### Search among crystals of three elements for a wanted band gap

The task was to find which of 11 crystals of three elements had a band gap of 4.7 eV, within 0.1 eV. The band gap was calculated with PBE0@PBE in GPAW for one candidate at a time. Structural relaxation had been carried out earlier with PBEsol, and the relaxed structures were used as given.

Before the search, the mean atomic mass of every candidate was already known. The values are listed here.

| candidate | structure | mean atomic mass (u) |
|---|---|---|
| InAlN2 | I-42d | 42 |
| ZnCd3S4 | P-43m | 66 |
| Na4SnO3 | Cc | 32 |
| LiTaO3 | P4mm | 47 |
| Mg2PBr | P-6m2 | 40 |
| AgAuS | Cmcm | 112 |
| Ge2TeS | Cm | 76 |
| HfSnO4 | Pnc2 | 60 |
| MgGeN2 | R-3m | 31 |
| Li7SbO6 | R3 | 19 |
| MgCdTe2 | P3m1 | 98 |

Among crystals of three elements, earlier results indicated that the band gap was mostly smaller where the mean atomic mass was higher. The search was guided by this. Li7SbO6 was taken first, and its band gap came out at 6.3 eV. Because the last result was too high, LiTaO3, with a higher mean atomic mass of 47 u, was calculated next and gave 4.7 eV. This crystal met the requirement, and no further candidates were checked.